We have been working through 11 crystals that contain nitrogen to find one with an effective hole mass of 0.689 mₑ, within 0.040 mₑ, by calculating the effective hole mass of each candidate in turn with PBEsol in VASP 6.6.1.

The table below lists the band gap of the candidates, taken from calculations carried out earlier.

| candidate | structure | band gap (eV) |
|---|---|---|
| Hf4SiGeN8 | C2/m | 0.9 |
| ZrHf2N4 | spinel | 0.7 |
| Mg4Si3GeN8 | P1 | 3.7 |
| Hf3Si3N8 | R3 | 2.7 |
| Al2Ga3N5 | R3m | 2.3 |
| SiC3N4 | Pm | 1.3 |
| ZnCd5W2N8 | P1 | 1.3 |
| Sc3Al2InN6 | C2 | 1.2 |
| BaSrHN | Cm | 1.8 |
| Sc4GaInN6 | C2/m | 1.0 |
| SiGe5N8 | F-43m | 1.9 |

Within crystals that contain nitrogen, earlier results show the band gap and the effective hole mass rising together for the most part, with a larger band gap mostly meaning a larger effective hole mass, and this informed the order of the search.

The search opened with Sc3Al2InN6, which gave 0.500 mₑ. Since the value lay below the target, the next candidate was BaSrHN, which has a larger band gap of 1.8 eV, and its calculation returned 1.455 mₑ. Since the value lay above the target, the next candidate was SiC3N4, which has a smaller band gap of 1.3 eV, and its calculation returned 0.700 mₑ. With this result the sought crystal had been found, and no further candidates were examined.